Tuning the minimum direct gap of SrSe (rock salt) through the shear strain between [001] and [110]

For SrSe (rock salt), where does the minimum direct gap hit 2.522 eV, to within 0.008 eV, as we vary the shear strain between [001] and [110]? We find out with PBEsol in Quantum ESPRESSO 7.5. Keep in mind, though, that runs are possible at 0, +2.25, +4.5 and +6.75 % and nowhere in between.

Beginning at 0 %, the result is 2.627 eV.

The first run lay at the limit of the available settings, and its value is too high. Of the settings left, +2.25 % is taken next. The result is 2.578 eV.

From the last two runs, a straight line suggests about +4.8 %. So +4.5 % is next, being the nearest we have, and it comes out at 2.525 eV.

That is within the tolerance of the target, so the search stops here.